The biaxial strain in the (100) plane at which the in-plane stress of AlGa3In2N6 (Cm) reaches 4.74 GPa, within 0.50 GPa, is sought here by calculations with MACE-MPA-0 in MACE 0.3.16. The settings considered here are restricted to -1.5, -0.75, +0.75 and +1.5 %.

An initial run is made at -1.5 % and results in -5.43 GPa. It is known that more stretching needs more tensile stress. With the current value too low, the calculation was therefore repeated at +0.75 %, which yielded 2.35 GPa. A linear estimate from the last two runs places the target near +1.44 %. The closest setting available is +1.5 %, and it yields 4.44 GPa. With 4.44 GPa at +1.5 %, the target is met within the tolerance.

In the table below, the runs are reproduced in the order in which they were made.

```
strain (%)  in-plane stress (GPa)
-1.5                        -5.43
0.75                         2.35
1.5                          4.44
```